**Choice of the biaxial strain in the (110) plane for a given density of AlB3N4 (P-4m2)**

The aim is to find the biaxial strain in the (110) plane at which AlB3N4 (P-4m2) has a density of 3.407 g/cm³, to within 0.010 g/cm³. Calculations use SCAN in VASP. Calculations can be done at -3, -1.5, 0, +1.5 and +3 % only.

A first calculation at 0 % yields 3.476 g/cm³. So far the value is too high. We know that stretching a crystal usually lowers its density. The search therefore moves to +3 % and obtains 3.342 g/cm³. Drawing a straight line through the last two results gives about +1.5 %. At +1.5 %, the nearest setting, the result is 3.407 g/cm³. This value is within the tolerance of the target. The search took three runs in total.

The table below lists all runs in the order they were made.

| strain (%) | density (g/cm³) |
|---|---|
| 0 | 3.476 |
| 3 | 3.342 |
| 1.5 | 3.407 |